# Finding the biaxial strain in the (100) plane that gives Cd3SeS2 (Cm) a chosen density

In this part I wanted to find out at which biaxial strain in the (100) plane the density of Cd3SeS2 (Cm) reaches 5.21 g/cm³, within 0.01 g/cm³. To answer this I ran calculations with Stillinger-Weber in LAMMPS 22 Jul 2025. The settings available to me were -2.25, -1.5, -0.75 and 0 %, and no others.

I began with a run at 0 %, which gave 5.16 g/cm³. The value so far was too low. Since stretching a crystal usually lowers its density, I moved to -1.5 %, which gave 5.27 g/cm³.

I drew a straight line through my last two results, which crosses the target near -0.68 %. The nearest setting available was -0.75 %, giving 5.21 g/cm³. Since this lies within the tolerance, I took it as the final result and stopped.